The lattice parameter a of Zr3HfO8 (P4/mmm) as a function of pressure, with a search for a target value

For Zr3HfO8 (P4/mmm), I want the pressure that puts the lattice parameter a at 3.586 Å, within 0.001 Å. The runs use r2SCAN in the unnamed plane-wave code. The available settings are 0, 1.5, 3, 4.5 and 6 GPa, and I have no runs between them.

My first run is at 0 GPa and yields 3.593 Å.

Because pressure usually shortens the lattice parameters and the current value is too high, the next setting to try is 1.5 GPa. It gives 3.586 Å. This result is within the tolerance, which ends the search after two runs.